For Pd2Si (antifluorite), we look for the biaxial strain in the (001) plane that brings the mean nearest-neighbour distance to 2.486 Å, within 0.001 Å. Each run uses PET-OMat-S in UPET. We can only run calculations at 0, +0.5, +1 and +1.5 %, so those are the settings we have to work with.

We begin with +0.5 %, which gives 2.482 Å.

Right now we are too low. Here the physics helps: stretching a crystal usually moves its atoms apart. That points us to +1 %, which gives 2.486 Å.

That is within the tolerance, so we stop here after two runs.